The minimum direct gap of Mg2C (antifluorite) is to reach 1.12 eV within 0.02 eV. The thickness of a film with (111) faces needed is found by calculations with LDA in CP2K 2026.2. Of all settings, only 9.4, 12.5, 15.7 and 18.8 Å can be used for runs.

Starting at 18.8 Å, the result is 1.18 eV. With the value from the extreme setting too high, the search moves inward to 15.7 Å, which gives 1.12 eV. With 1.12 eV at 15.7 Å, the target of 1.12 eV is met after two runs.